Which of 9 crystals that contain calcium has a maximum zone-centre phonon frequency without LO shift of 290.8 cm⁻¹, within 20.0 cm⁻¹? Calculations with PET-OMat-S in UPET 0.3.1 answer this, one candidate at a time. The table below lists the mean atomic mass, already known, for each of the candidates.

```
candidate,structure,mean atomic mass (u)
CaIn2,cubic Laves,89.9
Ba2Ca3As2O2,I4/mmm,64.1
CaAuSb,P6_3mc,119.6
Ca2SbBr,P-6m2,70.5
Ca2LaTaN4,I-4m2,57.0
CaFe4HgO8,R3m,42.3
CaPd4O8,R-3m,45.7
CaSnN2,R-3m,46.7
CaZrNi6B,P4mm,54.9
```

Earlier results for crystals that contain calcium show that those with a higher mean atomic mass mostly have a lower maximum zone-centre phonon frequency without LO shift. This guides the choice among the candidates.

The search starts with CaIn2, and the result is 171.2 cm⁻¹. To raise the result, a crystal with a lower mean atomic mass is chosen, namely Ca2SbBr at 70.5 u, and it yields 196.0 cm⁻¹. Since the result falls short of the target, we turn to a lower mean atomic mass and take Ca2LaTaN4, with 57.0 u, which gives 615.6 cm⁻¹. A straight line through the last two results puts the target at a mean atomic mass of about 67.4 u. Of the candidates left, Ba2Ca3As2O2 comes nearest, with 64.1 u, and it gives 349.9 cm⁻¹. With the value of 349.9 cm⁻¹ for Ba2Ca3As2O2 as the nearest result, the search has reached its end. What has been computed so far, read together with the rule that shaped the search, requires a mean atomic mass between 64.1 u and 70.5 u. Among the candidates still untried, none has a mean atomic mass in that range.